The question is which share of In replaced by Al gives GaIn3Te3Se (Immm) a lattice parameter c of 11.731 Å, allowing a deviation of 0.030 Å. I answer it with GPAW, at the PBEsol level. I can only run calculations at the following settings: 0, 33.3, 66.7 and 100 %.

I start at 66.7 % and obtain 11.583 Å. The value is below the target. A single run does not tell me the direction, so I try 100 % next and get 11.358 Å. On a straight line through the last two runs the target lies at about 45 %, so I go to 33.3 %, the nearest setting on offer. It gives 11.711 Å. The result falls inside the tolerance, and I stop the search at this point.